**Finding the share of Se replaced by P that gives ZnCd4Se5 (I-4m2) a target maximum gap near the Fermi level**

Target: a maximum gap near the Fermi level of 0.482 eV ± 0.006 eV for ZnCd4Se5 (I-4m2). The setting varied is share of Se replaced by P, and each run is a PBEsol calculation in VASP. The available settings are limited to 0, 4, 10 and 20 %.

The search begins at 0 %, which yields 0.550 eV.

The first run used a setting at one end of the available range, and its value was too high. Only settings on one side therefore remain, and the next is 10 %, which gives 0.483 eV. As this is close enough to the target of 0.482 eV, no further runs were needed.